Question: at which thickness of a film with (110) faces does the electron affinity of CdSe (zinc blende) come to 4.24 eV, within 0.03 eV? I answer it with r2SCAN calculations in VASP 6.6.1. My choice is limited to 4.3, 6.5, 8.6 and 10.8 Å.

Starting point 6.5 Å. Result: 4.01 eV. Below the target. To find the direction, I add a run at 4.3 Å. It gives 3.72 eV.

The step went the wrong way. At 8.6 Å, on the other side, I get 4.22 eV. This result is within the tolerance, so no further runs are needed.

The runs described above, in the order they were made:

| thickness (Å) | electron affinity (eV) |
|---|---|
| 6.5 | 4.01 |
| 4.3 | 3.72 |
| 8.6 | 4.22 |